We search 10 crystals of space group I4/mmm that contain platinum for a mean nearest-neighbour distance of 2.726 Å, within 0.006 Å, calculating one candidate after another with PET-OMAD-S in UPET.

We already have the mean atomic mass of each candidate, shown below.

\begin{tabular}{lr}
\hline
candidate & mean atomic mass (u) \\
\hline
Pt5Rh3 & 161 \\
ZrPt2Si2 & 108 \\
Pt3Rh5 & 137 \\
PtGe2 & 113 \\
AgPt3 & 173 \\
V3Pt4 & 133 \\
Nb3Pt4 & 151 \\
Ta3Pt4 & 189 \\
Hf3Pt4 & 188 \\
Pt3W & 192 \\
\hline
\end{tabular}

In earlier results for crystals of space group I4/mmm that contain platinum, the mean nearest-neighbour distance was mostly larger where the mean atomic mass was higher. This tells us which candidate to try next.

We start with Pt3W: 2.743 Å.

Since that is too high, we choose Hf3Pt4, with a lower mean atomic mass of 188 u, and obtain 2.729 Å.

That is close enough to 2.726 Å. This crystal is the answer, and the search took two runs.